At what shear strain between [001] and [110] is the minimum direct gap of SrSe (rock salt) equal to 2.57 eV, within 0.01 eV? We settle this with PBEsol calculations in VASP. Keep in mind that the runs are limited to 0, +2.25, +4.5 and +6.75 %.

A first run at 0 % comes out at 2.62 eV. We started at the edge of the range and landed too high. From here the search can only go one way, so we try +4.5 %. This gives 2.52 eV. Drawing a straight line through the last two results, we expect the target at about +2.3 %. At +2.25 %, the nearest setting we can use, the result is 2.57 eV. That is within the tolerance, so the search ends here after three runs.